**Selection of crystals of space group Pmma that contain tungsten by Young's modulus**

The search looked for a Young's modulus of 205.02 GPa, within 10.00 GPa, among 9 crystals of space group Pmma that contain tungsten. Each candidate was calculated in turn in UPET at the PET-OMat-S level.

Earlier calculations had given the formation energy for each candidate, listed in the table below.

| candidate | formation energy (eV/atom) |
|---|---|
| WMoN2 | -0.38 |
| ZrWN2 | -0.82 |
| NbVW2Si4Ge4 | -0.20 |
| VWN2 | -0.69 |
| RhW | -0.18 |
| TiCo4W | -0.14 |
| RhIrW2 | -0.25 |
| IrW | -0.30 |
| RuW | 0.07 |

The choice of candidates followed earlier results for crystals of space group Pmma that contain tungsten, in which a higher formation energy mostly came with a lower Young's modulus.

RhW was calculated first. Its Young's modulus was 344.97 GPa. Too high. The search moved to a higher formation energy and chose RuW, at 0.07 eV/atom, which gave 211.25 GPa. The crystal therefore met the requirement, and the search stopped here.